The volume per atom of In4Se3S (Pm-3m) should come to 18.25 Å³, within 0.30 Å³. I searched for the share of In replaced by Zn that does this, using PBEsol in the unnamed plane-wave code. The calculations can only be done at 0, 25, 50, 75 and 100 %, so those are the values to pick from.

The starting point was 25 %, which gave 22.24 Å³.
That was above the target, and one run can't show the direction. A second run at 75 % gave 19.17 Å³.
Drawing a straight line through the last two points gives about 90 %. The closest I could run was 100 %, which gave 17.70 Å³.
75 % and 100 % are neighbours among the settings. The target of 18.25 Å³ lies between their results, but neither is within the tolerance. The closest is 100 %, with 17.70 Å³. A straight line between the two reaches the target at about 91 %.